We look for the strain along [0001] under uniaxial stress at which Ti2Co2SiGe (P-6) has a density of 6.566 g/cm³. A deviation of up to 0.005 g/cm³ is accepted. The calculations use r2SCAN in VASP. The only settings that can be computed are -1.5, 0, +1.5 and +3 %.

The first setting tried is 0 %. The calculation gives 6.643 g/cm³. The current value is too high. From physics, stretching a crystal usually lowers its density. The search therefore moves to +3 %. This run gives 6.568 g/cm³. The result lies within the tolerance. The search took two runs in total.